The thickness of a film with (110) faces at which NiMoSi (half-Heusler) reaches the wanted net spin moment per atom

In this part we want to find the thickness of a film with (110) faces at which the net spin moment per atom of NiMoSi (half-Heusler) reaches 0.32 μB, within 0.02 μB. To answer this we ran calculations with PBE in GPAW. Only the settings 4, 5.9, 7.9 and 9.9 Å were possible for the runs.

The run at 5.9 Å comes out at 0.20 μB.

That falls short of the target. To find out which direction helps, we made a second run at 7.9 Å and got 0.21 μB.

The direction was right but the step too short. At 9.9 Å, further along, the result is 0.32 μB.

We stopped here, since this result is within the tolerance. In total the search took three runs.